We sought the pressure at which the lattice parameter a of ZnSe (zinc blende) reaches 5.641 Å, within 0.003 Å, using PET-MAD-S 1.6 calculations in UPET 0.3.1. Only the settings 0, 0.5, 1 and 2 GPa are accessible in the present set of runs.

The first run, at 0 GPa, gives 5.665 Å.

At this stage the result was too high. It is known that pressure usually shortens the lattice parameters, so 0.5 GPa was chosen next, giving 5.650 Å.

Linear estimation from the last two results places the target near 0.80 GPa, so we ran 1 GPa, which yields 5.635 Å.

The search ended without a match. Although the target of 5.641 Å falls between the results for 0.5 GPa and 1 GPa, which are adjacent settings, both lie outside the tolerance. Of the two, 1 GPa comes closest (5.635 Å). A straight line between them reaches the target at roughly 0.80 GPa.